The task is to locate the share of Sb replaced by As for which the band gap of ScSbTe2Se (single layer) equals 0.704 eV, with a tolerance of 0.020 eV. All runs use WC in SIESTA. Because the runs were restricted to 0, 33.3, 66.7 and 100 %, intermediate settings are not considered here.

A first calculation is made at 33.3 % and gives 0.854 eV. The value is too high. Since one run alone does not indicate the direction, a second calculation follows at 0 %, yielding 0.933 eV. Drawing a straight line through the two most recent results puts the target near 97 %. The closest setting that can be used, 100 %, yields 0.576 eV. A straight line through the last two runs reaches the target at about 64 %. The nearest available setting is 66.7 %, which gives 0.711 eV. With this value inside the tolerance, no further runs are needed.